We determine the biaxial strain in the (0001) plane at which the volume per atom of BiTeCl (P6_3mc) reaches 32.71 Å³ to within 0.04 Å³, using PET-OMat-S+D3(BJ) calculations in UPET 0.3.1. Runs are available exclusively at 0, +1.5, +3 and +4.5 %, and no intermediate settings were examined.

The search begins at +3 %, where the value is 33.37 Å³. The present value is too high. Because stretching a crystal usually gives it more volume, the appropriate next setting is +1.5 %, and this yields 33.15 Å³. Moving further in the same direction, to 0 %, is required, as the last step did not go far enough. The result is 32.71 Å³. Agreement with 32.71 Å³ is thus achieved within the tolerance, concluding the search after three runs.

All calculations are summarised in the following table, in chronological order.

| strain (%) | volume per atom (Å³) |
|---|---|
| 3 | 33.37 |
| 1.5 | 33.15 |
| 0 | 32.71 |